This search concerns 12 crystals that contain nitrogen, of which one with a minimum direct gap within 0.1 eV of 2.4 eV is to be found. Each candidate is evaluated separately in SIESTA with PBEsol. The geometries were taken from an earlier relaxation with PBE.

The mean atomic mass is known for all candidates, as shown in the table.

| candidate | structure | mean atomic mass (u) |
|---|---|---|
| Si2GeSn3N8 | Pm | 42.6 |
| TiSi5N8 | I-4 | 21.5 |
| Sc3Al3In2N8 | Pm | 34.8 |
| GaInB2N4 | P3m1 | 32.8 |
| Sc4Ga3BN8 | Pm | 32.0 |
| Ge3Sn3N8 | R-3m | 49.0 |
| YAl2InN4 | P3m1 | 39.2 |
| Al2GaN3 | Cm | 27.6 |
| YSc2GaN4 | R3m | 38.1 |
| Sc2GaN3 | Immm | 33.6 |
| Ga2B3P2N3 | Cm | 27.6 |
| Al3Ga4InN8 | Cm | 36.7 |

In earlier results for crystals that contain nitrogen, the mean atomic mass and the minimum direct gap mostly move in opposite directions: a higher mean atomic mass goes with a smaller minimum direct gap. This trend is used in selecting the next candidate.

The search begins with Ge3Sn3N8, giving 0.2 eV. Being below the target, the result points to a lower mean atomic mass. For Al2GaN3 (mean atomic mass 27.6 u), the calculation gave 3.2 eV. Joining the last two results by a straight line, the target corresponds to a mean atomic mass of approximately 33.3 u. The calculation for Sc2GaN3, the nearest remaining candidate at 33.6 u, gave 1.6 eV. A straight line through the last two results put the target at a mean atomic mass of about 30.6 u. Of the remaining candidates, Sc4Ga3BN8 came nearest (32.0 u) and gave 2.3 eV. The value falls within the tolerance, so the search was stopped at this crystal.